This entry looks for the biaxial strain in the (001) plane at which Sr2TiO4 (I4/mmm) has a minimum direct gap of 2.655 eV, within 0.007 eV. The runs use r2SCAN in VASP. The choice of setting is limited to -3, -2, -1 and 0 %.

The first run, at -3 %, gives 2.754 eV. The first run sat at the edge of the available settings. It came out too high. Settings on only one side are left to try. The run with -2 % gives 2.701 eV. A linear estimate from the last two runs puts the target near -1.1 %. The run is made at -1 %, the closest available setting. The result is 2.655 eV. The result meets the target within the tolerance. No further runs are needed.